The Fermi velocity of NbRh3 (Cu3Au type) should come to 5.50 ×10⁵ m/s, within 0.01 ×10⁵ m/s. The question is which biaxial strain in the (111) plane achieves this. Runs with r2SCAN in the unnamed code are used to find out. Only -3, -2, -1 and 0 % can be used. Other settings are not available for runs.

The first run is at -3 %. It gives 5.74 ×10⁵ m/s.

The first run used the setting at one end of the range. Its value was too high. Only settings on one side remain. The next run uses -2 %. It gives 5.67 ×10⁵ m/s.

A straight line through the last two runs reaches the target at about +0.4 %. The nearest available setting is 0 %. It gives 5.49 ×10⁵ m/s.

This lies within the tolerance. The search took three runs.